Using PBEsol as run in VASP 6.6.1, calculations are performed for SiSn3 (P-4m2) at several values of the strain along [110] under uniaxial stress until its mean nearest-neighbour distance lies within 0.001 Å of 2.679 Å. For this question, the available settings are -0.8, 0, +0.8 and +1.6 %. Runs at any setting in between cannot be made.

The first calculation, at -0.8 %, gives 2.674 Å. So far the value is too low. Since stretching a crystal usually moves its atoms apart, the next setting should lie on the side that corrects this, and 0 % was chosen. It gave 2.676 Å. The last step went in the right direction but not far enough, so the next run is made further on, at +1.6 %. It gives 2.682 Å. A straight line through the last two results reaches the target at about +0.80 %. The nearest available setting is +0.8 %, which gives 2.679 Å. This is within the tolerance, and the search ends here after four runs.

The following table gathers the runs described above and gives them in the order in which they were done.

| strain (%) | mean nearest-neighbour distance (Å) |
|---|---|
| -0.8 | 2.674 |
| 0 | 2.676 |
| 1.6 | 2.682 |
| 0.8 | 2.679 |